Target: a surface energy of 1.388 J/m² within 0.100 J/m², among 9 films with (111) faces. Each candidate is calculated in turn with PBE in GPAW.

Earlier calculations give the following values of mean nearest-neighbour distance for the candidates:

| candidate | crystal structure | film | mean nearest-neighbour distance (Å) |
|---|---|---|---|
| Rb2SnBr6(111) | Fm-3m | 6.4 Å | 2.86 |
| Cu2O(111) | Pn-3m | 7.4 Å | 1.87 |
| TaCo3(111) | Cu3Au type | 4.2 Å | 2.45 |
| Nb(111) | bcc | 4.8 Å | 2.58 |
| Al(111) | fcc | 4.7 Å | 2.86 |
| Li2Te(111) | antifluorite | 11.3 Å | 2.78 |
| Al3Ni(111) | Cu3Au type | 13.3 Å | 2.61 |
| Fe(111) | bcc | 4.1 Å | 2.33 |
| Mg2Ge(111) | antifluorite | 14.8 Å | 2.75 |

For films with (111) faces, earlier results link a larger mean nearest-neighbour distance mostly to a lower surface energy. The search uses this to choose candidates. The first candidate is Li2Te(111), with a surface energy of 0.222 J/m². Too low. Next is TaCo3(111), whose mean nearest-neighbour distance is smaller at 2.45 Å, giving 2.647 J/m². A straight line through the last two results puts the target at a mean nearest-neighbour distance of about 2.62 Å. Of those left, Al3Ni(111) comes nearest (2.61 Å) and gives 0.606 J/m². A linear estimate from the last two results places the target near a mean nearest-neighbour distance of 2.55 Å. The closest remaining candidate is Nb(111), at 2.58 Å, giving 2.387 J/m². Search ended without a match after four runs. From the results and the search rule, the wanted crystal should have a mean nearest-neighbour distance between 2.58 Å and 2.61 Å, but no untried candidate falls in that range. Closest result: Al3Ni(111), at 0.606 J/m².